## Search among crystals that contain scandium for a set elastic constant C11

We search 16 crystals that contain scandium for an elastic constant C11 of 132.2 GPa, allowing 10.0 GPa. The elastic constant C11 of each candidate is computed separately with PET-OMat-S in UPET 0.3.1. Earlier calculations already provide the volume per atom for every candidate, listed here.

| candidate | structure | volume per atom (Å³) |
|---|---|---|
| ScAl3N4 | Pm-3m | 9.39 |
| ScAl2RuO6 | R3 | 10.04 |
| Sc2AlIn2N5 | R3m | 11.52 |
| ScAl3C3 | P-6m2 | 13.63 |
| Sc4GaN5 | R-3m | 11.19 |
| ScAlCl6 | R-3 | 23.31 |
| Sc2AgAsSe2 | I-4m2 | 28.29 |
| ScPd3 | Cu3Au type | 16.08 |
| ScAl2BiO6 | P-3m1 | 11.82 |
| ScGa3 | Cu3Au type | 17.53 |
| Sc2AlBiO6 | R3 | 12.22 |
| ScAl2In3N6 | P31m | 13.86 |
| ScZnAsSe | R3m | 26.39 |
| ScFeTe3 | cubic perovskite | 26.81 |
| ScTaV4 | F-43m | 15.79 |
| Sc2AlGaN4 | R3m | 10.32 |

Among crystals that contain scandium, a larger volume per atom has mostly gone with a lower elastic constant C11 in earlier results, and the search uses this as a guide. The first candidate is Sc2AlGaN4, and its elastic constant C11 comes out as 404.9 GPa. The result exceeds the target. We move to a larger volume per atom and take ScAlCl6 (23.31 Å³), which yields 50.4 GPa. Too low. The next choice is ScGa3, whose volume per atom of 17.53 Å³ is smaller, and its result is 126.0 GPa. The result for ScGa3, 126.0 GPa, is close enough to 132.2 GPa. That ends the search after three runs.